Calculations with RPBE in GPAW are run on one candidate at a time to find which of 9 crystals with the zinc-blende structure has a minimum direct gap of 3.15 eV, within 0.20 eV. The following table lists the candidates together with their volume per atom, which earlier calculations had already provided.

```
candidate  volume per atom (Å³)
SiC                        10.7
TiC                        13.5
BeTe                       23.4
AlAs                       24.1
BeSe                       17.9
AlP                        21.3
BeS                        15.0
AlN                        10.9
TiGe                       25.7
```

Earlier results for crystals with the zinc-blende structure show that those with a larger volume per atom mostly have a smaller minimum direct gap, and this guided the choice of candidates.

The search begins with BeS, and the calculation gives 5.62 eV.

Since the value lies above the target, the search moves to a larger volume per atom and takes AlAs (24.1 Å³), which yields 1.71 eV.

From a straight line through the previous two points, the target should correspond to a volume per atom of about 20.7 Å³. The candidate nearest to this is AlP, with 21.3 Å³, which gives 3.03 eV.

This crystal is the one that was looked for, and the search stopped here.